The target was an electron affinity of 2.37 eV, within 0.10 eV, and the candidates were 11 films with (100) faces that contain carbon. I calculated them one at a time with r2SCAN in VASP. For each candidate, the band gap from earlier calculations is shown in the table.

```
candidate,crystal structure,film,band gap (eV)
Si2GeSnC2(100),I-4m2,3.5 Å,0.5
HfSi4C5(100),I-4,7.1 Å,0.2
Si5C(100),I-4m2,"5.4 Å, H-capped",0.5
GeSiC2(100),P-4m2,"11.0 Å, H-capped",2.2
LaBC(100),I4mm,8.0 Å,0.6
LiC(100),Immm,5.4 Å,3.8
Li2CN2(100),I4/mmm,7.3 Å,4.1
SiC(100),C2/m,19.9 Å,0.7
CO2(100),P4_12_12,6.0 Å,5.3
CsCSN(100),Pnma,11.9 Å,4.9
Si4SnC(100),Imm2,3.6 Å,1.2
```

Among films with (100) faces that contain carbon, earlier results showed band gap and electron affinity mostly moving in opposite directions: a larger band gap usually meant a smaller electron affinity. This guided the choice.

The first candidate was HfSi4C5(100), and its electron affinity came out as 5.09 eV. Since the value was too high, I went for Li2CN2(100), with a larger band gap of 4.1 eV. It came out at 1.02 eV. A linear estimate from the previous two results put the target at a band gap near 2.8 eV. Next was GeSiC2(100), whose band gap of 2.2 eV was the closest left, and it came out at 2.63 eV. The result was above the target, so the next candidate needed a larger band gap. I chose LiC(100) (3.8 eV), which gave 2.40 eV. The result was within the tolerance, so the search among the crystals ended here after four runs.